Calculations with HSE06 in PySCF were run to find the strain along [1-100] under uniaxial stress that brings the band gap of W2Se3S (P3m1) to 1.402 eV, within 0.001 eV. All calculations use structures relaxed beforehand with r2SCAN+D3(BJ). At present, runs can be set up at -0.75, 0, +0.75 and +1.5 % only.

At 0 %, the first run gives 1.399 eV.

The result falls short of the target. To find which way to move, a second run is made at -0.75 %, with 1.402 eV.

That is close enough to 1.402 eV, so the search stops after two runs.